## A search over sheets that contain chlorine for a given ionisation energy

Which of these 13 sheets that contain chlorine has an ionisation energy of 6.72 eV, within 0.08 eV? To find out, I calculate the ionisation energy for one candidate at a time with rev-vdW-DF2 in VASP. For reference, these are the band gaps of the candidates, known from earlier calculations:

| candidate | form | band gap (eV) |
|---|---|---|
| ScFeCl6 | single layer | 0.64 |
| CoAs2PCl2 | 2 layers | 0.21 |
| MnSnCl6 | single layer | 1.16 |
| CrCl3 | 2 layers | 1.69 |
| Mg3ICl5 | 2 layers | 4.69 |
| Cd3Br4Cl2 | 2 layers | 3.04 |
| Ge2NCl | single layer | 1.00 |
| ScAlCl6 | single layer | 3.80 |
| BiClO | 2 layers | 2.64 |
| AgPb4ClO4 | 2 layers | 2.55 |
| Ag2ReCl6 | 2 layers | 0.65 |
| BeCl2 | 3 layers | 5.84 |
| FeCl3 | 2 layers | 0.23 |

The choice was guided by earlier results for sheets that contain chlorine, where those with a larger band gap mostly had a higher ionisation energy.

Starting with BiClO, the result was 7.65 eV. The result lies above the target. The next candidate was Ag2ReCl6, with a smaller band gap of 0.65 eV, and it gave 6.34 eV. A straight line through the last two results puts the target at a band gap of about 1.23 eV. Of the candidates left, MnSnCl6 comes nearest, at 1.16 eV, and it gave 6.57 eV. The linear estimate from the last two results is a band gap of about 1.49 eV. The remaining candidate nearest to that is CrCl3, at 1.69 eV, and it gave 6.73 eV. That matches the target of 6.72 eV within the tolerance, so this is the crystal I was looking for. It took four runs to find it.